Here we search for a mean nearest-neighbour distance of 2.185 Å, within 0.020 Å, among 9 crystals that contain oxygen. Candidates are calculated one at a time with optB88-vdW in SIESTA 5.4.2.

The table below lists the mean atomic mass of each candidate, which is already known.

\begin{tabular}{lrr}
\hline
candidate & structure & mean atomic mass (u) \\
\hline
ZrO2 & P4\_2/nmc & 41.07 \\
CaGeSnPb5O2 & Amm2 & 129.94 \\
Y2CN2O2 & P-3m1 & 35.69 \\
Ba2LaRuO6 & R-3 & 61.06 \\
Mg2CuGeO4 & Cm & 31.10 \\
BaSn3Pb2O9 & P4/mmm & 70.12 \\
CaTi2SnO6 & P4mm & 35.05 \\
Ge2SnO6 & C2 & 40.00 \\
Ba3Ti2SnO9 & P4/mmm & 51.36 \\
\hline
\end{tabular}

To choose the next candidate, we use a trend seen in earlier results for crystals that contain oxygen: those with a higher mean atomic mass mostly have a larger mean nearest-neighbour distance.

1. First we calculate Y2CN2O2 and obtain 1.816 Å.
2. Too low. Next is BaSn3Pb2O9, whose mean atomic mass is higher, at 70.12 u. Its result is 2.252 Å.
3. A linear estimate gives a mean atomic mass of about 64.83 u for the target. The nearest remaining candidate is Ba2LaRuO6 (61.06 u), which gives 2.180 Å.

This is within the tolerance, so this crystal is the one we were looking for.